The volume per atom of PbS (rock salt) is to reach 24.7 Å³, within 0.5 Å³, by a suitable choice of share of Pb replaced by Mg. Calculations with r2SCAN in GPAW find it. The available settings are limited to 0, 25, 50, 75 and 100 %.

A first run at 75 % yields 20.4 Å³. The value is below the target, but one point gives no direction. A second run at 25 % gives 24.8 Å³.

The result meets the target 24.7 Å³ within the tolerance, so no further run is needed. An interpolation between the runs gives about 26.1 % for exactly 24.7 Å³.